## Finding the share of Te replaced by S that gives AlTe (rock salt) a chosen lattice parameter a

Which share of Te replaced by S brings the lattice parameter a of AlTe (rock salt) to 5.43 Å, give or take 0.03 Å? Runs with PET-OMat-S in UPET settle it. The available runs cover 0, 25, 50, 75 and 100 % and nothing in between.

A first run at 0 % returns 5.86 Å. An extreme setting was tried first, and the result was too high. The settings on the far side of it do not exist, so the search turns to 50 %. This run gives 5.59 Å.

The last two results, joined by a straight line, suggest about 80 %. At 75 %, the nearest setting on offer, the value is 5.41 Å. The value meets the target of 5.43 Å within the tolerance. The search is complete after three runs.